**The share of Na replaced by Li that brings NaNO2 (Imm2) to a chosen band gap**

The goal is to find the share of Na replaced by Li at which the band gap of NaNO2 (Imm2) comes to 2.19 eV, give or take 0.02 eV. The tool for this is PBE, run in VASP. Runs were possible at a fixed set of values, namely 0, 33.3, 66.7 and 100 %.

The first run, at 0 %, gives 2.45 eV. Starting at one end of the range gave a value above the target. The search can now only go in one direction. It continues with 33.3 %. The result there is 2.24 eV. The change went the right way without arriving. So the next run moves on to 66.7 %. It returns 2.19 eV. This result is close enough to the target of 2.19 eV. The search is over after three runs.